The band gap of Mo2TeSe2S (P2_1/m) depends on the biaxial strain in the (001) plane, and the task is to find the setting at which it equals 0.87 eV within 0.03 eV. All calculations use r2SCAN+D3(BJ) in VASP. The calculations are possible at the settings -1.2, 0, +1.2 and +2.4 % and at no others.

The first calculation, at 0 %, gives 0.95 eV. The value lies above the target. Since one run alone does not indicate the direction to take, a second calculation is done at +2.4 %, which gives 0.60 eV. Since the results at 0 % and +2.4 % bracket the target, a setting between them, +1.2 %, is tried next and gives 0.80 eV. The closest result is that of +1.2 %, with 0.80 eV. It belongs to one of the two neighbouring settings 0 % and +1.2 %, whose results enclose the target of 0.87 eV without either falling within the tolerance. A straight line between them reaches the target at about +0.6 %.